### Screening palladium-doped crystals for a target substitution energy

Target: a substitution energy of 2.72 eV within 0.10 eV, among 10 palladium-doped crystals. Each candidate is calculated in turn with r2SCAN in the unnamed code. The distance to the site's neighbours of each candidate is known from earlier calculations:

| candidate | crystal structure | defect | mean distance to neighbours (Å) |
|---|---|---|---|
| Ni3Pt | Cu3Au type | Pd-doped, cell of 32 atoms | 2.618 |
| LaIrSi3 | I4mm | Pd-doped, cell of 25 atoms | 2.446 |
| TiO2 | I4_1/amd | Pd-doped, cell of 30 atoms | 1.982 |
| Pt3Ru2 | R-3m | Pd-doped, cell of 35 atoms | 2.786 |
| Ti2NiPtSi2 | Pmn2_1 | Pd-doped, cell of 24 atoms | 2.704 |
| TiAu2 | I4/mmm | Pd-doped, cell of 27 atoms | 2.801 |
| CdS | zinc blende | Pd-doped, cell of 32 atoms | 2.425 |
| ZnTe | zinc blende | Pd-doped, cell of 32 atoms | 2.639 |
| KY2CuS4 | Cmcm | Pd-doped, cell of 32 atoms | 2.441 |
| Ti | hcp | Pd-doped, cell of 36 atoms | 2.889 |

For palladium-doped crystals, earlier results link a larger distance to the site's neighbours mostly to a lower substitution energy. The search uses this to choose candidates.

For Pd-doped Ti2NiPtSi2, the first candidate, the substitution energy is 0.68 eV.

To bring the value up, Pd-doped LaIrSi3 with a smaller distance to the site's neighbours (2.446 Å) is calculated next: 0.85 eV.

The result is too low, so Pd-doped CdS follows, with a smaller distance to the site's neighbours of 2.425 Å. It yields 2.65 eV.

This crystal meets the target 2.72 eV within the tolerance and ends the search after three runs.